# Which of the crystals of three elements has the wanted maximum zone-centre phonon frequency without LO shift?

Using MACE with MACE-MPA-0, candidates from 12 crystals of three elements are calculated one by one until the maximum zone-centre phonon frequency without LO shift matches 141 cm⁻¹ within 10 cm⁻¹. For each candidate, the volume per atom was obtained in earlier calculations. The values are collected here.

```
candidate,structure,volume per atom (Å³)
LiCoF4,P2_1/c,11.688
Ga3Sb2N,Imm2,22.639
MnFeGe4,I422,15.036
GaIn3P4,Cmmm,20.060
Zn2AgAu,Heusler,16.067
NbCo4Mo,F-43m,12.398
MgZn6O7,Imm2,12.386
Mn3Ga2Co3,R-3m,12.444
WSiC2,P-4m2,11.592
ZrSO,P-4m2,19.155
Ti4GeC3,P-43m,15.219
HfBe2Co,Heusler,12.011
```

The choice is guided by earlier results for crystals of three elements, where a lower maximum zone-centre phonon frequency without LO shift is mostly found together with a larger volume per atom.

Starting with MnFeGe4, the result is 201 cm⁻¹. With the value above the target, Zn2AgAu is chosen for its larger volume per atom of 16.067 Å³. It yields 135 cm⁻¹. Here the search ends, since this is the crystal we wanted.